For Ti3NbO8 (C2/m), the biaxial strain in the (001) plane is sought at which the volume per atom equals 11.02 Å³ within a tolerance of 0.02 Å³. The calculations are done with PET-OMat-S in UPET. Only the settings -3, -2, -1 and 0 % are available for the runs.

The first run, at 0 %, gives 11.13 Å³. The result so far is too high, and since stretching a crystal usually gives it more volume, the setting −1 % is the appropriate next step. It gives 11.03 Å³. The target is thus met within the tolerance, and the search concludes after two runs.